Searching crystals that contain barium for a wanted bulk modulus

Let's search 10 crystals that contain barium for one whose bulk modulus comes to 169.7 GPa, within 5.0 GPa, calculating one candidate at a time with MACE-MPA-0 in MACE 0.3.16. Here is the formation energy for every candidate, taken from earlier calculations:

```
candidate,structure,formation energy (eV/atom)
BaNaCuO2,C2/c,-1.630
KBa2BrO6,Fm-3m,-1.431
Ba3Al3Si2Ge,R32,-0.422
BaSrTiRuO6,F-43m,-2.590
BaSrCd2As4O14,P1,-1.830
Ba2La2CuO6,I4/mmm,-2.631
Ba2ZrHfO6,P4/mmm,-3.453
BaSrCuO3,Pmmn,-2.137
BaSrTa2O6,P4/mmm,-3.005
Ba2CaSn3O9,P4/mmm,-2.297
```

Here is what guides the choice: among crystals that contain barium, a higher formation energy mostly goes with a lower bulk modulus, going by earlier results.

Our first calculation is for Ba3Al3Si2Ge, which comes to 42.3 GPa. The result lies below the target. The next candidate therefore has a lower formation energy, namely BaSrTiRuO6 at −2.590 eV/atom, and gives 169.6 GPa. Here we have it: this crystal is the one we wanted.